Tuning the density of Hf3TiN4 (Pm-3m) by biaxial strain in the (001) plane

To find the biaxial strain in the (001) plane giving Hf3TiN4 (Pm-3m) a density of 11.72 g/cm³ (tolerance 0.04 g/cm³), a series of r2SCAN calculations was run in VASP. Settings other than -1.5, 0, +1.5 and +3 % cannot be run.

The search starts at 0 %, with a result of 11.97 g/cm³. The last value is too high. Because stretching a crystal usually lowers its density, the search moves to +3 %. The result there is 11.44 g/cm³. A straight line through the last two points meets the target at about +1.4 %, so the next run is at +1.5 %, the nearest available setting. It gives 11.70 g/cm³. This is within the tolerance, and the search ends.